### Finding the volume per atom that gives BP (zinc blende) the pressure I want

To find the volume per atom at which BP (zinc blende) has a pressure of 14.6 GPa (within 0.6 GPa), I ran a series of HF calculations with the unnamed code. The choice is restricted to 11.214, 11.671, 11.682 and 11.915 Å³, since those are the only settings at which runs can be made.

Starting at 11.682 Å³, the calculation yields 5.7 GPa. At this point the result is too low. We know that a smaller volume means a higher pressure, so the search moves to 11.671 Å³, and that run gives 5.8 GPa.

Since the value moved the right way but fell short, 11.214 Å³ comes next and gives 14.4 GPa. This is close enough to the target of 14.6 GPa, and the search ends after three runs.